At which biaxial strain in the (001) plane does Ti5Mo2C3N4 (Cm) reach a volume per atom of 9.986 Å³, to within 0.040 Å³? This is settled by MACE-MPA-0 calculations run in MACE. Only -3, -1.5, 0, +1.5 and +3 % are available as settings for the runs.

The search starts at 0 %, which gives 9.870 Å³.

With the value too low and the fact that stretching a crystal usually gives it more volume, +1.5 % is the next setting to run. It yields 10.066 Å³. No setting meets the tolerance. 0 % and +1.5 % are neighbours and bracket 9.986 Å³, yet both miss. The nearer one is +1.5 %, with 10.066 Å³. Linear interpolation puts the target at roughly +0.9 %.